For Ga2InN3 (R3), we search for the strain along [0001] under uniaxial stress that gives a minimum direct gap of 1.88 eV within 0.01 eV. The calculations use HSE06@PBE in GPAW. The crystal structures come from an earlier relaxation with r2SCAN. Calculations are possible at -0.8, 0, +0.8 and +1.6 % and at no intermediate or further settings.

Our first run uses -0.8 % and returns 1.98 eV. A first result above the target at the outermost setting leaves only one direction open. The search therefore turns to 0 % and finds 1.92 eV. The last two runs, joined by a straight line, point to about +0.53 %. At +0.8 %, the nearest available setting, the result is 1.86 eV. Since 0 % and +0.8 % are adjacent settings whose results lie on either side of 1.88 eV, and neither lies within the tolerance, the search stops here. It reports +0.8 % as the closest, with 1.86 eV, and estimates from a straight line that the target corresponds to about +0.53 %.